At which strain along [001] under uniaxial stress does the mean nearest-neighbour distance of BeSiN2 (I-42d) reach 1.7521 Å, within 0.0004 Å? We answer this with r2SCAN calculations in VASP 6.6.1. The available runs cover -1.2, 0, +1.2 and +2.4 % and no other settings.

The search begins at 0 %, with a result of 1.7492 Å. The current result is too low, and stretching a crystal usually moves its atoms apart. The next run therefore uses +2.4 % and yields 1.7553 Å. A straight line through the last two runs reaches the target at about +1.1 %. The nearest available setting is +1.2 %, which gives 1.7521 Å. This lies within the tolerance of the target, so the search ends here.